### Screening films that contain tantalum for a wanted ionisation energy

Question: which of 12 films that contain tantalum has an ionisation energy of 5.57 eV, within 0.10 eV? The ionisation energy is calculated for one candidate at a time, with r2SCAN in the unnamed plane-wave code.

The table below gives the band gap of the candidates as found in earlier calculations.

| candidate | crystal structure | film | band gap (eV) |
|---|---|---|---|
| LaTaO4(110) | Cmc2_1 | 11.4 Å | 4.5 |
| LiTaO3(11-20) | R3c | 7.8 Å | 3.6 |
| LaTaSi2O8(100) | I-4m2 | 6.9 Å | 3.6 |
| TaVO5(100) | Pmn2_1 | 7.5 Å | 2.3 |
| ScZrTaO6(100) | P4_2nm | 9.6 Å | 4.1 |
| ScTaO4(010) | P2/c | 17.0 Å | 4.5 |
| TaC(110) | zinc blende | 6.8 Å | 0.3 |
| NaTaO3(11-20) | R3c | 11.0 Å | 3.6 |
| TaAgS3(110) | Cmcm | 9.7 Å | 0.5 |
| LaTaSiGeO8(100) | I-4m2 | 3.5 Å | 2.4 |
| TaGaO4(001) | P2/c | 9.9 Å | 3.4 |
| Zr2TaSiC4(11-20) | P3m1 | 6.8 Å | 0.2 |

Guide for the choice: in earlier results for films that contain tantalum, band gap and ionisation energy mostly rise together.

1. Beginning with LaTaSiGeO8(100) gives 6.96 eV.
2. Since the value is too high, a crystal with a smaller band gap is chosen next. This is TaAgS3(110), with 0.5 eV, and it gives 5.59 eV.

This is the crystal that was looked for, so the search stops here.